The aim is to determine at which strain along [1-100] under uniaxial stress the density of Sc3InN4 (R-3m) reaches 5.432 g/cm³, within 0.005 g/cm³. This is addressed with calculations at the WC level in SIESTA 5.4.2. Calculations are available only at -1.5, -0.75, 0, +0.75 and +1.5 %.

Initially, a run is made at 0 %. It returns 5.455 g/cm³. The value obtained so far is too high. Since stretching a crystal usually lowers its density, the next setting is +1.5 %, which gives 5.408 g/cm³. On a linear estimate from the last two points, the target would be met at about +0.73 %. A run at +0.75 %, the nearest setting available, gives 5.432 g/cm³. The value is thus close enough to the target of 5.432 g/cm³, and the search concludes.